For WMoS4 (P-6m2), the pressure that brings the electronic permittivity to 12.575 within 0.020 was sought through calculations with PBE+D3(BJ) in VASP. Runs are restricted to the settings 0, 0.5, 1 and 1.5 GPa.

A first run was made at 0 GPa and gave 12.172. Since the first run, at the outermost setting, gave too low a value, only one direction was left open. Accordingly, 1 GPa was examined next, and 12.450 was obtained. A linear estimate from the last two runs places the target near 1.45 GPa. The run was made at 1.5 GPa, the closest setting available, and gave 12.572. This result is within the tolerance, so the search was concluded.